We want to find, among 11 crystals of space group Cm that contain nitrogen, a crystal with a transverse speed of sound of 4.777 km/s, allowing 0.080 km/s either way. The transverse speed of sound is calculated for one candidate after another with PBE in VASP. The table below gives the mean atomic mass of each candidate, which we know beforehand.

| candidate | mean atomic mass (u) |
|---|---|
| YAlIn2N4 | 50 |
| ScAl2GaN4 | 28 |
| Al6AsPN4 | 27 |
| AlGa2P2N | 40 |
| YScAlInN4 | 41 |
| NaSiGeN3 | 28 |
| Sc2AlInN4 | 36 |
| YAlGaN3 | 38 |
| Sc2AlGaN4 | 30 |
| In3AsPN | 77 |
| NaLiSi2Ge2N6 | 26 |

Earlier results for crystals of space group Cm that contain nitrogen show that those with a higher mean atomic mass mostly have a lower transverse speed of sound. We can use this to guide our choice.

We start with YScAlInN4. The calculation gives 3.083 km/s.

Too low. The next candidate should have a lower mean atomic mass, so we take NaLiSi2Ge2N6, at 26 u, and get 4.927 km/s.

If the mean atomic mass and the result were linked by a straight line, the target would sit at about 27 u. We choose Al6AsPN4, whose mean atomic mass of 27 u is closest, and get 4.795 km/s.

We are now close enough to the target of 4.777 km/s, and this crystal is the one we wanted.